Using the unnamed code with r2SCAN, runs for TiC (rock salt) at different values of pressure are made until the shortest interatomic distance comes within 0.001 Å of 2.167 Å. Of all possible settings, only -2, -1, 0, 0.9, 1.8, 4.2, 9, 18, 30 and 45 GPa can be used in a run.

Starting point 0 GPa yields 2.164 Å. Result too low at this point. It is known that pressure usually brings the atoms closer together. Following that, -2 GPa was tried and gave 2.170 Å. The target should fall at about -1.00 GPa, going by a straight line through the last two runs. -1 GPa is the nearest available choice and gives 2.167 Å. Close enough to 2.167 Å. Done after three runs.

Runs so far, in chronological order:

```
pressure (GPa)  shortest distance (Å)
0                               2.164
-2                              2.170
-1                              2.167
```